The task is to find, among 12 crystals that contain scandium, a crystal with a volume per atom of 16.844 Å³, to within 0.700 Å³. Each candidate is calculated separately with optB88-vdW in CP2K. The mean atomic mass is already known for every candidate. It is listed below.

| candidate | mean atomic mass (u) |
|---|---|
| Sc2GaIn3N6 (Cm) | 49.01 |
| Sc2AlAs3 (P-6m2) | 56.94 |
| Sc2AlSb3 (P-6m2) | 80.36 |
| CaLa2Sc (P-3m1) | 90.71 |
| ScAl (CsCl type) | 35.97 |
| Y3Sc2GaN6 (Cm) | 42.53 |
| Sc2AlInN4 (P3m1) | 35.97 |
| ScCu (CsCl type) | 54.25 |
| ScGaN2 (R-3m) | 35.67 |
| ScPdSb (half-Heusler) | 91.05 |
| Sc2GaInSe6 (P-3m1) | 74.83 |
| Cs2ScAgCl6 (Fm-3m) | 63.13 |

In earlier results for crystals that contain scandium, crystals with a higher mean atomic mass mostly show a larger volume per atom. The choice of candidate follows this trend.

The search opens with Cs2ScAgCl6, whose volume per atom turns out to be 28.642 Å³.

We are above the target, so the next crystal should have a lower mean atomic mass. ScGaN2 fits, with 35.67 u, and gives 10.650 Å³.

A linear estimate from the last two results points to a mean atomic mass of about 45.12 u. Among the remaining crystals, Y3Sc2GaN6 is closest at 42.53 u, and it yields 13.276 Å³.

The last two results define a straight line. It reaches the target at a mean atomic mass of roughly 51.85 u, so we take ScCu, with 54.25 u. The result is 17.136 Å³.

We are now within the tolerance, so this is the crystal the search was meant to find.